Bulk modulus of InP (zinc blende) against share of In replaced by B, aiming for a target value

The question is at what share of In replaced by B the bulk modulus of InP (zinc blende) reaches 84.6 GPa, to within 5.0 GPa. It is answered by calculations with PBEsol in VASP. Runs can only be done at 0, 25, 50, 75 and 100 %. Nothing in between is available.

A first calculation at 50 % comes out at 100.3 GPa.

Too high so far. A second run at 75 % is needed to see which way to move. Result: 125.1 GPa.

On a straight line through the last two results, the target would lie at about 34 %. The nearest setting to hand is 25 %. It gives 82.2 GPa.

That is near enough to 84.6 GPa. Search finished after three runs.

All runs so far, in the order they were made:

| share replaced (%) | bulk modulus (GPa) |
|---|---|
| 50 | 100.3 |
| 75 | 125.1 |
| 25 | 82.2 |